At which pressure does the volume per atom of FeSi (P2_13) reach 10.365 Å³, within 0.020 Å³? We answer this with calculations using PBEsol in VASP. Runs are available at 0, 4, 8 and 12 GPa and at no other settings.

Our starting point is 0 GPa, which gives 10.692 Å³. Our current value is too high. Because pressure lowers the volume per atom, the next run uses 4 GPa, and the result is 10.522 Å³. The straight line through our last two points crosses the target near 7.7 GPa. Running at 8 GPa, the closest setting, gives 10.366 Å³. This is close enough: 8 GPa gives 10.366 Å³, so the target of 10.365 Å³ is met after three runs.